Which of 14 crystals of three elements has a density of 7.3 g/cm³, within 0.2 g/cm³? We calculate the density for one candidate at a time, with vdW-DF in SIESTA 5.4.2.

Here are the candidates with their mean atomic mass, which is already known.

| candidate | structure | mean atomic mass (u) |
|---|---|---|
| HfWO5 | Cc | 63 |
| Al2PN | P3m1 | 25 |
| Ge2SnO6 | C2 | 40 |
| LaTiO3 | I4/mcm | 47 |
| YTaO4 | P2/c | 56 |
| CaTiO3 | cubic perovskite | 27 |
| Hf2N2O | Cmc2_1 | 80 |
| CuScO2 | P6_3/mmc | 35 |
| BaTiO3 | P4mm | 47 |
| NaAuTe | P6_3/mmc | 116 |
| B2PN | P-6m2 | 17 |
| AlB5N6 | Amm2 | 14 |
| ZrNb3C4 | R-3m | 52 |
| Zr3HfO8 | P-4m2 | 48 |

A rule of thumb guides the next pick. In earlier results for crystals of three elements, those with a higher mean atomic mass mostly have a higher density.

The search begins with Zr3HfO8. The calculation gives 6.7 g/cm³.

That is too low. So the next crystal should have a higher mean atomic mass. We pick YTaO4, with 56 u. It gives 7.1 g/cm³.

So the search has found its crystal. It took two runs.